## Search among films with (10-10) faces for a set electron affinity

Task: find which of 16 films with (10-10) faces has an electron affinity of 3.911 eV, within 0.100 eV. The electron affinity is calculated for one candidate at a time, with PBEsol in Quantum ESPRESSO. Earlier runs already give the band gap for all candidates. See the table.

| candidate | crystal structure | film | band gap (eV) |
|---|---|---|---|
| Zn4Se3S(10-10) | – | 14 Å, S at the surface | 1.67 |
| GeC(10-10) | wurtzite | 14.0 Å, H-capped | 2.43 |
| AlSb(10-10) | wurtzite | 15.1 Å | 0.93 |
| MgO(10-10) | wurtzite | 11.4 Å | 2.88 |
| CsRbCl2(10-10) | P-3m1 | 12.0 Å | 4.53 |
| CdHgS2(10-10) | P6_3mc | 3.6 Å | 1.16 |
| Zn2SeS(10-10) | P6_3mc | 10.1 Å | 1.59 |
| AlInCu2O4(10-10) | P-3m1 | 10.6 Å | 0.47 |
| BaCa2F6(10-10) | P-3m1 | 10.5 Å | 5.74 |
| ZnTe(10-10) | P6_422 | 6.2 Å | 0.93 |
| Sc2AlN3(10-10) | P-3m1 | 8.0 Å | 0.77 |
| KMgSb(10-10) | P6_3mc | 8.3 Å | 0.78 |
| Li2HCl(10-10) | R-3m | 5.8 Å | 3.81 |
| CdS(10-10) | wurtzite | 14.3 Å | 1.31 |
| SrCa2F6(10-10) | P-3m1 | 13.6 Å | 5.79 |
| Pb6Te5Se(10-10) | P-3m1 | 11.7 Å | 0.44 |

Earlier results on films with (10-10) faces are used here. In that group, the electron affinity is mostly smaller where the band gap is larger.

1. We start with MgO(10-10). Result: 2.588 eV.
2. The result is below target. We move to a smaller band gap and pick AlSb(10-10) (0.93 eV). Result: 3.928 eV.

This is the crystal in question, and the search is done.